## Data on InP (zinc blende): biaxial strain in the (111) plane and the resulting mean nearest-neighbour distance

At which biaxial strain in the (111) plane does the mean nearest-neighbour distance of InP (zinc blende) come to 2.5791 Å, within 0.0007 Å? Calculations with PW91 in GPAW 26.7.0 are used to answer this. Calculations are available only at the following settings: -1, 0, +1 and +2 %.

The first setting tried is 0 %, and the value there is 2.5752 Å.

Because stretching a crystal usually moves its atoms apart, a value that is too low points the search towards +2 %, where the result is 2.5794 Å.

This is within the tolerance, and the search ends after two runs.